## Selecting from crystals that contain cobalt by longitudinal speed of sound

We search 10 crystals that contain cobalt for a longitudinal speed of sound of 5.79 km/s, within 0.10 km/s, with one LDA calculation in SIESTA per candidate.

From earlier calculations, the candidates have the following volumes per atom.

```
candidate             volume per atom (Å³)
LiGa2Co (Heusler)                   11.781
Ga2CoRu (Heusler)                   12.266
CdCoO2 (P-4m2)                      12.877
Al3Co2 (P-3m1)                      12.974
Co3N4 (Fd-3m)                        8.394
CoPtGe2 (P2_1)                      14.111
Al2Co (antifluorite)                14.314
Zr4CoIr3Sb4 (P-43m)                 19.811
Al2CoCu (Heusler)                   11.691
CoSi2 (I4/mmm)                      11.478
```

The choice uses the trend found earlier for crystals that contain cobalt: a larger volume per atom mostly comes with a lower longitudinal speed of sound.

CoPtGe2 comes first and gives 4.04 km/s. Too low. The next candidate has a smaller volume per atom: Al2CoCu, at 11.691 Å³, gives 6.51 km/s. A straight line through the last two points gives a volume per atom of about 12.396 Å³. We take Ga2CoRu, whose volume per atom of 12.266 Å³ is nearest among those left, and obtain 5.85 km/s. The search therefore ends here, with this crystal as the one sought.